# Searching crystals that contain gallium for one with a wanted elastic constant C12

Finding which of the 12 crystals that contain gallium has an elastic constant C12 of 65.28 GPa, within 5.00 GPa, meant calculating the candidates one after the other, which I did with PBEsol in the unnamed code. Each candidate's formation energy was already available from earlier calculations, and the table below lists them.

\begin{tabular}{lr}
\hline
candidate & formation energy (eV/atom) \\
\hline
GaAlSb2 (P3m1) & -0.11 \\
Al2GaB3P6 (P3m1) & -0.20 \\
GaInSe3 (R32) & -0.43 \\
Sc2AlGaO6 (P-6m2) & -3.06 \\
BaGaBO3F2 (P-62c) & -2.85 \\
Mg2GaAgSe4 (I-42m) & -0.81 \\
Sc4GaN5 (I4/m) & -1.64 \\
Ga2In5As7 (R3m) & -0.21 \\
LuGaO3 (R-3) & -2.69 \\
GaBP2 (P-4m2) & -0.21 \\
Ga3InSb2As2 (P3m1) & -0.15 \\
Ga4PN3 (P-43m) & -0.33 \\
\hline
\end{tabular}

Since earlier results for crystals that contain gallium show that a higher formation energy mostly comes with a lower elastic constant C12, I let this guide the choice. To begin with I took Sc4GaN5, which gave 132.02 GPa. Being too high, the result pointed to a crystal with a higher formation energy. That was GaAlSb2, at −0.11 eV/atom, with a result of 34.89 GPa. A linear estimate from the last two results gives a formation energy of roughly −0.59 eV/atom, so I took GaInSe3, the nearest of those left at −0.43 eV/atom, and got 65.59 GPa. That makes this crystal the one being looked for, and the search stops here.